The Debye temperature of SrCl2 (fluorite) should come to 206.67 K (tolerance 2.00 K). The share of Sr replaced by Ba is varied, and each setting is calculated with PBEsol in VASP. Calculations are limited to 0, 25, 50, 75 and 100 %.

At 0 % the result is 239.23 K.

First run used the outermost setting, and the value was too high. That leaves settings on one side only. Next: 50 %, which gives 215.60 K.

A straight line through the last two runs reaches the target at about 69 %. The nearest available setting is 75 %, which gives 207.53 K.

This meets the target of 206.67 K. Search ends.